The question in this section is which of 12 crystals of space group Pm has a density of 9.42 g/cm³, to within 0.20 g/cm³. The density was calculated one candidate at a time with PBE+D3(BJ) in VASP. The mean atomic mass of each candidate is already known and is listed in the table below.

| candidate | mean atomic mass (u) |
|---|---|
| ZrHfP2Cl2 | 67.1 |
| GaAsSe2S2 | 61.1 |
| Sn2SeS3 | 68.8 |
| TaWMo2Se3S5 | 79.5 |
| W2Mo2Se3S5 | 79.7 |
| ReMoSe2S2 | 84.0 |
| MgCdSn2O4 | 54.8 |
| HfPtTeSe3 | 123.0 |
| Mo2Sn2TeSe7 | 92.5 |
| Al3GaIn4Se5S3 | 68.8 |
| Pt4TeSe4S3 | 110.0 |
| ScBiSb2Te6 | 126.3 |

Earlier results for crystals of space group Pm show that those with a higher mean atomic mass mostly have a higher density, and this was used to guide the choice of candidates. The calculation for MgCdSn2O4, the first candidate, gives 5.50 g/cm³. Since the result is too low, I moved to Pt4TeSe4S3, whose mean atomic mass is higher at 110.0 u, and this gives 9.44 g/cm³. This is close enough to 9.42 g/cm³ to meet the tolerance, so this crystal is the one that was wanted.